The question is which biaxial strain in the (111) plane brings the minimum direct gap of SrSnO3 (cubic perovskite) to 3.3 eV, within 0.1 eV. Each run uses HSE03 in VASP. Before these calculations, each structure was relaxed with HSE06. Runs can be made at -1.5, 0, +1.5 and +3 % and at no other settings.

The search starts at 0 % and gets 3.7 eV. The value exceeds the target, and the right direction is not yet clear. At +1.5 %, the result is 3.3 eV. This is within tolerance of the target, 3.3 eV, and the search ends after two runs.